# Selection from crystals of three elements for a given density

Which of 10 crystals of three elements has a density of 3.99 g/cm³, within 0.30 g/cm³? Density is calculated one candidate at a time with MS0 in VASP 6.6.1.

Mean atomic mass is known for all candidates and listed here:

| candidate | structure | mean atomic mass (u) |
|---|---|---|
| Al2CuRu | Cmme | 54.64 |
| TiIrAs | half-Heusler | 105.00 |
| LuGaO3 | R-3c | 58.54 |
| V6CoRh | Pm-3 | 58.44 |
| MgCdGe | half-Heusler | 69.78 |
| Ga2BP3 | Cmc2_1 | 40.53 |
| Ca2AuSb | Heusler | 99.72 |
| Si5Sn2Pb | Cmm2 | 73.13 |
| Co2Sn3Pb | Fmm2 | 113.53 |
| Li3PS4 | I-42m | 22.50 |

Earlier results for crystals of three elements show that those with a higher mean atomic mass mostly have a higher density. This guides the choice.

1. Run 1 is Co2Sn3Pb, with density at 10.33 g/cm³.
2. The result is too high, so Ga2BP3 follows, its mean atomic mass lower at 40.53 u. Result 3.98 g/cm³.

That meets the target. The search ends with this crystal after two runs.